This entry searches for the share of S replaced by Se at which the density of SnS2 (CdI2 type) is 5.704 g/cm³, allowing 0.070 g/cm³. r2SCAN+D3(BJ) calculations in the unnamed code supply the values. For reference, the settings that can be run are 0, 12.5, 50, 87.5 and 100 %. Values in between cannot be computed directly.

I start at 12.5 %, which gives 4.592 g/cm³. This is below the target. To see how the value responds, I run at 0 % as well and get 4.397 g/cm³. A linear estimate from the last two points puts the target near 84 %. I run at 87.5 %, the closest setting, and get 5.660 g/cm³. This lies within the tolerance of the target, so the search ends here.